Worked exercise: from a list of 14 crystals of space group Cm, identify one with a band gap of 1.312 eV, give or take 0.100 eV. The calculations use HSE06@PBE in GPAW 26.7.0 and are done one by one. Before these calculations were made, each structure was relaxed using PBEsol. The known mean atomic masses of the candidates are these.

```
candidate      mean atomic mass (u)
B4PN3                          14.5
Mg3In2GeO8                     35.9
HfGeSn2As4                     98.5
Ge3PbTe4                      116.9
Al2Ga4SbP5                     50.8
Cs2IBrO6                       56.9
MgZn4O5                        36.6
CsRb3Se6                       86.3
YAl4GaN6                       29.2
GaAl3N4                        25.8
Bi3SbTe3S3                    122.8
Cd2TeS                         96.1
MgZn3Se4                       67.0
Al3Ga2InAs3P3                  54.4
```

Previous results for crystals of space group Cm suggest that a higher mean atomic mass generally accompanies a smaller band gap. The choice of candidate is guided by this.

We begin with B4PN3, and its band gap is found to be 2.165 eV. The result is above the target. The next candidate should have a higher mean atomic mass, and Mg3In2GeO8, at 35.9 u, gives 3.464 eV. Contrary to the rule of thumb, Mg3In2GeO8 takes us further from the target. Clearly the mean atomic mass does not settle the matter alone, and we continue. To bring the value down, we move to Cd2TeS, whose mean atomic mass of 96.1 u is higher. Its result is 1.266 eV. This is the crystal that meets the target of 1.312 eV, and we stop after three runs.